A search of crystals that contain scandium for a given band gap

The question in this section is which of 13 crystals that contain scandium has a band gap of 3.072 eV, to within 0.200 eV. The band gap was calculated one candidate at a time with MS2 in VASP. All structures had first been relaxed with PBEsol, and these relaxed structures were then used for the calculations.

For each candidate, the known mean atomic mass is shown in the table below.

```json
[
  {"candidate": "Sc3NiSi3 (C2/m)", "mean atomic mass (u)": 39.7},
  {"candidate": "ScGa3O6 (Cm)", "mean atomic mass (u)": 35.0},
  {"candidate": "ScInO3 (R32)", "mean atomic mass (u)": 41.6},
  {"candidate": "ScAl3O6 (Cm)", "mean atomic mass (u)": 22.2},
  {"candidate": "La2ScAlO6 (I4/m)", "mean atomic mass (u)": 44.6},
  {"candidate": "ScGaN2 (P-4m2)", "mean atomic mass (u)": 35.7},
  {"candidate": "La2ScTiO6 (P4/mmm)", "mean atomic mass (u)": 46.7},
  {"candidate": "La2ScFeO6 (P4/mmm)", "mean atomic mass (u)": 47.5},
  {"candidate": "ScGaO3 (R32)", "mean atomic mass (u)": 32.5},
  {"candidate": "YSc5N6 (P2/m)", "mean atomic mass (u)": 33.1},
  {"candidate": "ScAlGa2O6 (R3)", "mean atomic mass (u)": 30.7},
  {"candidate": "ScGaO3 (R3c)", "mean atomic mass (u)": 32.5},
  {"candidate": "Y2ScN3 (P-3m1)", "mean atomic mass (u)": 44.1}
]
```

Previous results indicate that, for crystals that contain scandium, those with a higher mean atomic mass tend to have a smaller band gap. I used this to select the candidates.

For the first candidate, ScAlGa2O6, the band gap is 4.255 eV. As this is too high, a crystal with a higher mean atomic mass was needed, and ScGa3O6, at 35.0 u, gives 3.067 eV. Since this is within the tolerance, the search ended here with the crystal that was being looked for, having needed two runs.